**Finding a target Debye temperature among crystals of space group Cm**

Among 12 crystals of space group Cm, we look for one whose Debye temperature equals 413.3 K, within 5.0 K, calculating one candidate after another with EAM in LAMMPS.

From earlier calculations, the volume per atom of every candidate is already known:

| candidate | volume per atom (Å³) |
|---|---|
| Co4NiCu | 11.21 |
| Ti2TaCo3 | 14.12 |
| TaAgW3 | 16.95 |
| Ni5Cu | 11.16 |
| Al2CoPd6 | 14.75 |
| Co2Ni3Cu | 11.18 |
| Ni2PdPt2 | 13.18 |
| CoCu5Pt | 11.71 |
| FeCoNi4Pt3 | 11.93 |
| CoNiCu | 11.34 |
| NiCu2Pt | 11.73 |
| Co5Cu | 11.23 |

Earlier results for crystals of space group Cm show that those with a larger volume per atom mostly have a lower Debye temperature. This guides the choice of the next candidate.

We start with CoCu5Pt, which gives 320.6 K. Too low, so we turn to Ni5Cu, whose volume per atom of 11.16 Å³ is smaller. It gives 425.3 K. The result lies above the target. We move to a larger volume per atom and take CoNiCu (11.34 Å³), which yields 405.4 K. The result lies below the target. We move to a smaller volume per atom and take Co2Ni3Cu (11.18 Å³), which yields 418.8 K. To bring the result down toward the target, we choose a larger volume per atom: Co5Cu with 11.23 Å³, giving 405.9 K. Since the value is too low, the next choice is Co4NiCu, with a smaller volume per atom of 11.21 Å³. The calculation returns 410.6 K. That identifies the crystal in question, which ends the search after six runs.